We search among 12 crystals of space group P3m1 that contain nitrogen for one with an elastic constant C33 of 304.8 GPa. A difference of 7.0 GPa is allowed. Each candidate is calculated in turn with PET-OMat-S+D3(BJ) in UPET 0.3.1.

The formation energy of every candidate is known from earlier calculations. Here they are.

| candidate | formation energy (eV/atom) |
|---|---|
| AlGaPN | −0.44 |
| InAlN2 | −0.68 |
| Sc2Ga3InN6 | −0.74 |
| AlGa2In3N6 | −0.40 |
| MgGeN2 | −0.54 |
| YScGaN3 | −1.34 |
| MgSiN2 | −1.00 |
| Ga3AsN4 | −0.17 |
| MgSnN2 | −0.41 |
| ScGaInN3 | −0.69 |
| LuCuIN | −0.94 |
| Al2GaP2N | −0.48 |

Earlier results for crystals of space group P3m1 that contain nitrogen show a pattern. Those with a higher formation energy mostly have a lower elastic constant C33. We use this to choose the next candidate.

1. Our first choice is AlGaPN. The calculated elastic constant C33 is 253.9 GPa.
2. This is too low. So we pick a crystal with a lower formation energy: InAlN2, with −0.68 eV/atom. It gives 329.7 GPa.
3. The straight line through the last two results reaches the target at a formation energy of about −0.60 eV/atom, and MgGeN2 (−0.54 eV/atom) is closest among those left. It gives 299.2 GPa.

This crystal meets the target of 304.8 GPa. The search ends after three runs.